For Ba2TaRuO6 (P4/mmm), the aim is to find the biaxial strain in the (001) plane at which the maximum atomic spin moment becomes 0.748 μB, within 0.010 μB. This was done with PBEsol, using SIESTA. Keep in mind that we can run it at 0, +1, +2 and +3 %, and at no other setting.

The first setting tried was +1 %, and it gave 0.670 μB. This is below the target, but a single run doesn't show which way to move. A second run at +3 % gave 0.803 μB.

Drawing a straight line through the last two results puts the target at roughly +2.2 %. The closest setting I could use was +2 %, and it gave 0.744 μB. This result is close enough to 0.748 μB, so no further runs are needed. The search took three runs in total.